Target: density of 5.42 g/cm³ ± 0.20 g/cm³ among 13 crystals of three elements. Candidates are calculated one by one with PBEsol in VASP.

Known mean atomic mass of each candidate:

```
candidate	mean atomic mass (u)
ScAgSe2 (P-3m1)	77.7
Cu3Si4O12 (Im-3)	26.1
ZrHf3O8 (P2/m)	62.9
Na2MgF4 (I4/mmm)	20.9
LiMn4O8 (R-3m)	27.3
BaFe2S3 (Cmcm)	57.5
Co3RuSi8 (R-3m)	41.9
MoPbO4 (I4_1md)	61.2
Y2Cl3F3 (P-6m2)	42.6
ZnPbS2 (Cm)	84.2
KAgBr2 (P-3m1)	76.7
CoNi2Rh3 (R32)	80.8
Cu2NCl (P-6m2)	44.1
```

For crystals of three elements, earlier results link mean atomic mass and density: where the mean atomic mass is higher, the density is mostly higher as well. This sets the order of the search. The first candidate is CoNi2Rh3. Its density comes out as 10.94 g/cm³. Too high, so a crystal with a lower mean atomic mass is next: Na2MgF4 (mean atomic mass 20.9 u). It gives 2.76 g/cm³. From the last two results on a straight line, the target lies at about 40.4 u in mean atomic mass. The run on Co3RuSi8 (41.9 u) gives 5.33 g/cm³. Co3RuSi8 meets the target with 5.33 g/cm³.